Using VASP with PBE, the density of states near the Fermi level is calculated for candidates from 13 crystals that contain tungsten, one at a time, until one reaches 0.44 states/eV per atom within 0.03 states/eV per atom. Each candidate's mean atomic mass is known beforehand and is given in the table below.

```json
[
  {"candidate": "CrAgWS4 (P2/m)", "mean atomic mass (u)": 67.42},
  {"candidate": "Al3Ru2W3 (Pmm2)", "mean atomic mass (u)": 104.33},
  {"candidate": "Ti3WC4 (R-3m)", "mean atomic mass (u)": 46.94},
  {"candidate": "WSnC2 (P3m1)", "mean atomic mass (u)": 81.64},
  {"candidate": "TaVW2 (P2/m)", "mean atomic mass (u)": 149.89},
  {"candidate": "Ta2WN3 (P-6)", "mean atomic mass (u)": 97.96},
  {"candidate": "Nb2WCN2 (P3m1)", "mean atomic mass (u)": 68.28},
  {"candidate": "TaCoW (P3m1)", "mean atomic mass (u)": 141.24},
  {"candidate": "FeW3 (R-3m)", "mean atomic mass (u)": 151.84},
  {"candidate": "TaW3 (P2/m)", "mean atomic mass (u)": 183.12},
  {"candidate": "CrW2 (P-3m1)", "mean atomic mass (u)": 139.89},
  {"candidate": "WMo3N4 (P2/m)", "mean atomic mass (u)": 65.96},
  {"candidate": "Hf4WC5 (R-3m)", "mean atomic mass (u)": 95.79}
]
```

Previous results show a tendency, within crystals that contain tungsten, for a higher mean atomic mass to go with a higher density of states near the Fermi level. This informs the order in which candidates are examined. A first calculation, for WSnC2, returns 0.26 states/eV per atom. Since the result is below the target, Ta2WN3 is chosen next for its higher mean atomic mass of 97.96 u. Its result is 0.39 states/eV per atom. Linear estimate from the last two results: mean atomic mass about 104.24 u. Closest remaining candidate: Al3Ru2W3, at 104.33 u. Result: 0.47 states/eV per atom. This is the crystal that was sought, and the search ends here.